The aim is a mean nearest-neighbour distance of 2.5905 Å (tolerance 0.0008 Å) for Zr4Hf2Ni3Pt3Ge6 (P-4m2), to be reached by varying the shear strain between [100] and [001]. Calculations use PET-OMat-S in UPET. Only the settings 0, +0.75, +1.5 and +2.25 % are admissible for the calculations.

The search begins at 0 %, with a result of 2.6000 Å. The opening run at the edge of the range produced a value that is too high. With one side excluded, the search continues at +1.5 %, which yields 2.5905 Å. No further adjustment is required, as this result meets the tolerance.